Which of 10 crystals that contain magnesium has a minimum direct gap of 2.05 eV, within 0.10 eV? To find out, we run TPSS calculations in VASP 6.6.1, one candidate per run. Just so it's clear where the structures come from, they had been relaxed with LDA beforehand, not with the method used for these values.

Here is the mean atomic mass of each candidate, which is already known:

```
candidate,structure,mean atomic mass (u)
Mg2CdHg2Te5,I-4m2,120.0
Mg3ZnO4,Pm-3m,25.3
Mg3Cd4HgSe8,Pm,84.7
Mg4SnTe2S3,I4mm,56.7
MgZnO2,P-4m2,30.4
Mg3ZnO4,R-3m,25.3
Mg2CdHg2S5,I-4m2,72.2
MgPbS2,R3m,73.9
Mg2IBr3,P-6m2,69.2
Mg3ZnO4,P3m1,25.3
```

Here is what guides the choice: among crystals that contain magnesium, a higher mean atomic mass mostly goes with a smaller minimum direct gap, going by earlier results.

Our first calculation is for MgPbS2, which comes to 1.79 eV. Below the target. Next is Mg2IBr3, whose mean atomic mass is lower at 69.2 u, giving 2.07 eV. Here we have it: this crystal is the one we wanted.